The band gap of Si2SnC3 (Cm) as a function of the biaxial strain in the (001) plane

We look for the biaxial strain in the (001) plane that brings the band gap of Si2SnC3 (Cm) to 0.803 eV, with a tolerance of 0.010 eV. The calculations use PBE as implemented in the unnamed plane-wave code. We can run calculations at -1.5, -0.75, 0, +0.75 and +1.5 %, and at no other settings.

The first run, at 0 %, gives 0.938 eV. The value is above the target. One run alone cannot tell us the direction, so we try -0.75 % next and obtain 0.873 eV. A linear estimate through the two most recent results points to about -1.56 %. At -1.5 %, the nearest setting available, we get 0.799 eV. This is close enough to the target of 0.803 eV, within the tolerance, and the search ends after three runs.